At which pressure does the lattice parameter c of FeF2 (rutile) come to 3.362 Å, within 0.003 Å? We answer this with PBE calculations in SIESTA. Runs are available at 0, 5, 10 and 15 GPa and at no other setting.

The first run, at 5 GPa, gives 3.331 Å.

It is known that pressure usually shortens the lattice parameters. As the present result is too low, the search continues with 0 GPa and finds 3.361 Å. This is within the tolerance, so the search ends.